We look for the share of Sn replaced by In at which Ge2Sn2C (Cm) has a lattice parameter a of 13.141 Å. A deviation of up to 0.003 Å is accepted. The calculations use PBE in the unnamed plane-wave code. Calculations are available only at 0, 8.33, 12.5 and 25 %.

A first calculation at 0 % yields 13.086 Å. The first run was made at a setting at one end of the range, and its value was too low, so only settings on one side remain. The next run therefore uses 12.5 %, which gives 13.118 Å. A straight line through the last two runs reaches the target at about 21.5 %. The nearest available setting is 25 %. It gives 13.140 Å. The result lies within the tolerance. The search took three runs in total.

The table below lists all runs described above, in the order in which they were made.

| share replaced (%) | a (Å) |
|---|---|
| 0 | 13.086 |
| 12.5 | 13.118 |
| 25 | 13.140 |